For ZnSnS2 (P-6m2), the question is which pressure gives a volume per atom of 26.301 Å³, with a tolerance of 0.090 Å³. The runs use rev-vdW-DF2 in VASP 6.6.1. Calculations are available only at 0, 0.5, 1 and 1.5 GPa.

A first run at 0 GPa yields 27.566 Å³.

So far the value is too high. It is known that pressure lowers the volume per atom, and this points to 1 GPa as the next setting. The calculation there gives 26.249 Å³.

Since the value is now within the tolerance, no further runs are needed. The search took two runs in all.